At what biaxial strain in its plane does Sb2Te2Se (single layer) get a film height of 7.140 Å, within 0.007 Å? Calculations with PBEsol in GPAW answer that. Runs were only possible at -1, -0.5, 0, +0.5 and +1 %, so the answer is limited to those points.

The first run, at 0 %, gives 7.215 Å.

To see which way to go from a value that is too high, a second run at +1 % is needed. It gives 7.142 Å.

At +1 %, with 7.142 Å, the target of 7.140 Å is met. In total it took two runs.